Here we search for a band gap of 2.62 eV, within 0.10 eV, among 11 crystals that contain gallium. Candidates are calculated one at a time with r2SCAN in GPAW. The crystal structures had been relaxed with PBEsol before these calculations.

Before starting, here is the mean atomic mass of every candidate:

```
candidate          mean atomic mass (u)
YGa2InN4 (P-42m)                   49.9
GaFe3Co4 (P4/mmm)                  59.1
ScGaN2 (R3m)                       35.7
Ga3InN4 (Cm)                       47.5
Ga2AsP (R-3m)                      61.3
GaPt7 (Fm-3m)                     179.4
Ga4PN3 (P-43m)                     44.0
LiGaSiO4 (C2/m)                    24.1
VGaC2 (P6_3mc)                     36.2
Al5Ga2As7 (C2)                     57.1
GaCu6Pb (Pmm2)                     82.3
```

Among crystals that contain gallium, earlier results show the band gap mostly falling as the mean atomic mass rises: a higher mean atomic mass usually means a smaller band gap. This guides the search.

1. First we calculate GaCu6Pb and obtain 0.00 eV.
2. The value is too low, so we choose LiGaSiO4, which has a lower mean atomic mass of 24.1 u. The calculation gives 4.30 eV.
3. A straight line through the last two results puts the target at a mean atomic mass of about 46.8 u. Of the remaining candidates, Ga3InN4 (47.5 u) comes nearest, and it gives 1.47 eV.
4. Drawing a straight line through the last two points, we expect the target at a mean atomic mass of about 38.0 u. We pick VGaC2, whose mean atomic mass of 36.2 u is nearest, and get 0.49 eV.
5. With VGaC2, the result moved the wrong way. The rule of thumb does not always hold, so other things besides the mean atomic mass matter. The search continues. We need a higher result, which points to a lower mean atomic mass. ScGaN2, with 35.7 u, gives 2.67 eV.

The result is within the tolerance, and this crystal is the one the search was after.